The search concerned TiTaNbN3 (Pmm2): at which strain along [001] under uniaxial stress would its density be 9.56 g/cm³, within 0.01 g/cm³? It was carried out with PET-MAD-S 1.6 in UPET. Only the settings -2, -1, 0, +1 and +2 % were open to calculation.

A first run was made at 0 %. It gave 9.63 g/cm³. So far the result had been too high. It is known that stretching a crystal usually lowers its density. The search therefore moved to +1 %, and this gave 9.56 g/cm³. This result met the target of 9.56 g/cm³ within the tolerance, which ended the search after two runs.